## Reaching a set mean nearest-neighbour distance in Hf2TiMoN4 (P4mm) by varying the pressure

I looked for the pressure at which the mean nearest-neighbour distance of Hf2TiMoN4 (P4mm) hits 2.1127 Å (tolerance 0.0009 Å), using r2SCAN in VASP. Runs are only available at 0, 3, 6 and 9 GPa.

I started at 3 GPa and got 2.1108 Å. The value is too low, and since pressure usually brings the atoms closer together, the next run uses 0 GPa. It gives 2.1154 Å. There is no setting that hits 2.1127 Å. It falls between the results of the adjacent settings 0 GPa and 3 GPa, both outside the tolerance. Closest: 3 GPa, with 2.1108 Å. By linear interpolation the target corresponds to about 1.8 GPa.